Finding the pressure at which the volume per atom of InAs (wurtzite) is 27.858 Å³, within 0.080 Å³, took several PBE calculations in GPAW, which I describe below. Runs are possible only at 0, 1, 2 and 3 GPa, so that is the set of settings to choose from.

To begin with I tried 1 GPa, which gave 28.841 Å³. Since the value was too high and pressure lowers the volume per atom, the sensible next step was 3 GPa. It gave 27.875 Å³. Since this lies within the tolerance, the search was complete after two runs.